Using the biaxial strain in the (001) plane to reach a given volume per atom for Ba2ZrPbO6 (Fm-3m)

Using Quantum ESPRESSO 7.5 with PBE, we search for the biaxial strain in the (001) plane at which the volume per atom of Ba2ZrPbO6 (Fm-3m) equals 15.46 Å³ within 0.03 Å³. Calculations can only be run at the following settings: -3, -2, -1 and 0 %.

The first run, at −2 %, gives 15.25 Å³. The current value is too low, and stretching a crystal usually gives it more volume. This points towards −1 %, where the result is 15.46 Å³. This result is close enough to the target, so no further runs are needed.